## Looking through selenium-doped crystals for a target change in volume per atom

The goal here is to find, among 11 selenium-doped crystals, a crystal with a change in volume per atom of 0.815 %, within 0.100 %. Each candidate is calculated separately with MACE-MPA-0+D3(BJ) in MACE. From earlier calculations, the candidates have the following values of distance to the site's neighbours.

| candidate | crystal structure | defect | mean distance to neighbours (Å) |
|---|---|---|---|
| Zn3P2 | P4_2/nmc | Se-doped, cell of 40 atoms | 2.4640 |
| HgTe | zinc blende | Se-doped, cell of 32 atoms | 2.9537 |
| LiCl | rock salt | Se-doped, cell of 54 atoms | 2.5434 |
| Al3GaIn2N6 | P3m1 | Se-doped, cell of 36 atoms | 2.4675 |
| ZrCl4 | P2/c | Se-doped, cell of 30 atoms | 2.4118 |
| MgBr2 | CdI2 type | Se-doped, −0.5% biaxial strain in the (0001) plane, cell of 27 atoms | 2.5589 |
| MgWO4 | P2/c | Se-doped, cell of 24 atoms | 2.3648 |
| Ba2BrClF2 | P4mm | Se-doped, cell of 24 atoms | 3.4109 |
| BaSrCd4P4 | C2/m | Se-doped, cell of 30 atoms | 2.8565 |
| ZnHgS2 | Cm | Se-doped, cell of 36 atoms | 2.5360 |
| Si2N2O | Cmc2_1 | Se-doped, cell of 30 atoms | 2.2728 |

In earlier results for selenium-doped crystals, the distance to the site's neighbours and the change in volume per atom mostly move in opposite directions, so a larger distance to the site's neighbours points to a smaller change in volume per atom. This guides the choice.

A first calculation for Se-doped Zn3P2 gives 1.404 %. Too high. The next choice is Se-doped ZnHgS2, with a larger distance to the site's neighbours of 2.5360 Å, and it yields 0.881 %. Since this is close enough to 0.815 %, we have found the crystal and stop here after two runs.